# Tuning the mean nearest-neighbour distance of NiSb2 (Pnnm) by changing the thickness of a film with (010) faces

We searched for the thickness of a film with (010) faces at which NiSb2 (Pnnm) had a mean nearest-neighbour distance of 2.5277 Å, allowing a deviation of 0.0007 Å. All runs used PBE in VASP 6.6.1. We restricted ourselves to 6.4, 9.6, 12.8 and 15.9 Å, because no calculations could be carried out at any other setting.

We started at 15.9 Å and got 2.5308 Å. We had started at one end of the range, and the result there was already too high. Because no setting lay further out on that side, the search could only continue in the other direction. The next run used 9.6 Å and returned 2.5186 Å. The runs at 9.6 Å and 15.9 Å bracketed the target. We picked 12.8 Å between them and got 2.5276 Å. The value lay within the tolerance, and the search was complete after three runs.

The following table summarizes each run described above, from the first to the last.

| thickness (Å) | mean nearest-neighbour distance (Å) |
|---|---|
| 15.9 | 2.5308 |
| 9.6 | 2.5186 |
| 12.8 | 2.5276 |